We ask at which strain along [100] under uniaxial stress the volume per atom of NbMoSe4 (Cm) reaches 20.745 Å³, within 0.030 Å³, and answer with rev-vdW-DF2 calculations in VASP 6.6.1. Runs are available at -1.5, -0.75, 0, +0.75 and +1.5 % and at no other setting.

We start at 0 % and obtain 20.863 Å³.

The value so far is too high. Since stretching a crystal usually gives it more volume, the search moves to -0.75 %, which gives 20.737 Å³.

The run at -0.75 % gives 20.737 Å³, which meets the target of 20.745 Å³. The search takes two runs.